This search asks which thickness of a film with (110) faces gives FeNi (P4/mmm) a net spin moment per atom of 1.796 μB, with a tolerance of 0.004 μB. The answer comes from a series of calculations with r2SCAN+rVV10 in VASP 6.6.1. The structures used here were not relaxed with the same method but had been relaxed beforehand with PBEsol. Only 3.5, 5.2, 7 and 8.7 Å are available as settings for the runs, and any answer must be chosen from among them.

At 5.2 Å, the starting point of the search, the result is 1.834 μB. So far the result is too high. With only one point we do not know which way the setting should move, so a second run at 8.7 Å follows, giving 1.785 μB. Because the target is somewhere between the values at 5.2 Å and 8.7 Å, the next step is 7 Å, which yields 1.794 μB. We have found the setting we were looking for: 7 Å gives 1.794 μB, which meets the target of 1.796 μB after three runs.